## The in-plane stress of SiO2 (P3_221) as a function of biaxial strain in the (0001) plane

The question is this. At which biaxial strain in the (0001) plane does the in-plane stress of SiO2 (P3_221) reach -1.8 GPa, within 0.2 GPa? We answer it with calculations using PBE in CP2K. Not every setting can be computed. The runs are limited to -2, -1, +1 and +2 %.

A first calculation at +2 % gives 1.6 GPa.

Here the result is too high. Since more stretching needs more tensile stress, we can tell where to look rather than guess. The next run uses -1 %, and it yields -0.9 GPa.

A straight line through the last two runs reaches the target at about -2.1 %. The nearest available setting is -2 %, which gives -1.9 GPa.

We are now within the tolerance, and the search is complete.